Calculations with PET-MAD-S 1.6 in UPET 0.3.1 are used to find the share of Ge replaced by C at which Si5Ge6Sn (Pm) has a lattice parameter b of 3.8220 Å, within 0.0400 Å. Only the settings 0, 16.7, 66.7, 83.3 and 100 % are supported for runs.

The initial run is made at 0 % and gives 3.9879 Å. With the first run at an end of the range and its value too high, only one direction is left to explore. The workflow continues with 66.7 %: 3.2621 Å.

A straight line through the last two runs reaches the target at about 15 %. The nearest available setting is 16.7 %, which gives 3.8444 Å. The result matches the target 3.8220 Å within the tolerance, so no further runs are needed.

All runs from the steps above are collected in the following table in chronological order.

```
share replaced (%),b (Å)
0,3.9879
66.7,3.2621
16.7,3.8444
```